**Ru2SbP (Pmn2_1): finding the thickness of a film with (100) faces that gives a chosen surface energy**

We seek the thickness of a film with (100) faces at which the surface energy of Ru2SbP (Pmn2_1) comes to 1.157 J/m², within 0.001 J/m². Each run is a calculation with PBE in VASP 6.6.1. Only the settings 4.7, 6.3, 7.9 and 9.4 Å can be computed.

The search starts at 4.7 Å, where the value is 1.258 J/m².

With the first run at the edge of the range and its value too high, one side of the range is closed. The next run is at 7.9 Å. Its value is 1.160 J/m².

The value moved toward the target without reaching it. We therefore go on to 9.4 Å, which yields 1.157 J/m².

The tolerance is satisfied. The search therefore ends.